**The biaxial strain in the (110) plane at which BaAg2O2 (I4_1/amd) reaches a given band gap**

At which biaxial strain in the (110) plane does the band gap of BaAg2O2 (I4_1/amd) reach 1.637 eV, within 0.004 eV? Calculations with PW91 in SIESTA answer this. Runs are possible only at -0.5, 0, +0.5 and +1 %.

We begin at 0 % and get 1.710 eV. Too high, and one run gives no direction. A second run follows at +0.5 %. It gives 1.673 eV. A linear estimate from the last two runs gives about +0.99 %. The closest setting we can use is +1 %. The result is 1.635 eV. This meets the target 1.637 eV. No further runs are needed.